**Adjusting the strain along [0001] under uniaxial stress to set the maximum zone-centre phonon frequency without LO shift of ZnHgTeSe (R3m)**

We determine, through calculations with PBE in VASP, the strain along [0001] under uniaxial stress at which the maximum zone-centre phonon frequency without LO shift of ZnHgTeSe (R3m) equals 195.41 cm⁻¹ within 0.80 cm⁻¹. Runs were possible at -3, -2, -1 and 0 % and at no other settings, which limits the question to these points.

The first run, at -1 %, gives 196.95 cm⁻¹. Since the value is too high and one point gives no direction, we try 0 % next, which yields 193.04 cm⁻¹. The search ended without a match. The target of 195.41 cm⁻¹ lies between the results for -1 % and 0 %, which are adjacent among the available settings, yet both miss it by more than the tolerance. The nearest result is 196.95 cm⁻¹, for -1 %, and linear interpolation places the target at about -0.6 %.